Which of 11 crystals of space group R-3m that contain nickel has a basal-plane product of resistivity and mean free path of 11.1 ×10⁻¹⁶ Ω m², within 0.1 ×10⁻¹⁶ Ω m²? The basal-plane product of resistivity and mean free path is calculated for one candidate at a time, with PBEsol in VASP.

Earlier calculations report the Fermi velocity for all candidates. The values are collected in the following table.

```
candidate  mean Fermi velocity (×10⁵ m/s)
FeNi2Pt                             3.249
NiCu2Ag                             5.471
NiPt                                3.310
NiCu2Pt                             4.320
CoNi2Ru                             2.843
CoNi2Cu                             3.096
NiAgRu2                             3.093
FeNi2Au                             3.672
CoNiRu2                             3.491
AlNi                                6.471
Ti3Ni                               2.335
```

Earlier results for crystals of space group R-3m that contain nickel show a trend. Those with a higher Fermi velocity mostly have a larger basal-plane product of resistivity and mean free path. We use this to guide the choice.

FeNi2Pt is the first candidate. It gives 5.4 ×10⁻¹⁶ Ω m². Since the value is too low, we move to a higher Fermi velocity. The candidate is AlNi (6.471 ×10⁵ m/s), which gives 11.1 ×10⁻¹⁶ Ω m². This crystal meets the target. The search took two runs.